# Which share of Cd replaced by Zn gives Cd4Te2SeS (Amm2) the wanted volume per atom

Finding the share of Cd replaced by Zn at which the volume per atom of Cd4Te2SeS (Amm2) is 30.15 Å³, within 0.30 Å³, took several SevenNet-l3i5 calculations in SevenNet 0.13.0, which I describe below. Runs are possible only at 0, 25, 50, 75 and 100 %, so that is the set of settings to choose from.

The first setting was 0 %, with a result of 31.96 Å³. Since the starting run sat at the extreme end of the range and its result was already too high, the search could only move the other way. I tried 50 % next and got 28.64 Å³. Drawing a straight line through the last two results puts the target at roughly 27 %. The closest setting I could use was 25 %, and there the result was 30.23 Å³. Since this lies within the tolerance, the search was complete after three runs.